The aim is to find the biaxial strain in the (0001) plane at which WSe2 (P6_3/mmc) has a minimum direct gap of 1.63 eV, to within 0.01 eV. Calculations use PBE+D3(BJ) in GPAW 26.7.0. Runs are possible only at -0.5, 0, +0.5 and +1 %.

First run: 0 %, giving 1.57 eV. This lies below the target. A second setting, -0.5 %, is tried to find the direction. The result is 1.63 eV. The result meets the target of 1.63 eV within the tolerance. The search ends after two runs.